Which of 12 crystals with the hcp structure has a linear thermal expansion coefficient at 300 K of 7.20 ×10⁻⁶/K, within 0.50 ×10⁻⁶/K? The linear thermal expansion coefficient at 300 K is calculated for one candidate at a time with PBEsol in Quantum ESPRESSO 7.5.

The Debye temperature of each candidate is known from earlier calculations and is listed in the table below.

```
candidate  elastic Debye temperature (K)
Re                                404.78
Ag                                239.81
Pd                                263.90
Ti                                402.72
Au                                167.01
Be                               1492.61
Tc                                502.13
Os                                484.13
Zr                                256.98
Sr                                136.95
Ir                                368.73
Sc                                380.81
```

For crystals with the hcp structure, earlier results suggest that the Debye temperature and the linear thermal expansion coefficient at 300 K mostly move in opposite directions. Candidates with a higher Debye temperature are therefore expected to have a smaller linear thermal expansion coefficient at 300 K.

The first run is for Pd and gives 10.68 ×10⁻⁶/K. The value is too high. We move to a higher Debye temperature and take Os (484.13 K), which gives 4.69 ×10⁻⁶/K. From the last two points, a straight line suggests a Debye temperature of about 391.85 K. Among those left, Ti is closest at 402.72 K. Its result is 7.27 ×10⁻⁶/K. This crystal is the one that was looked for, so the search ends here.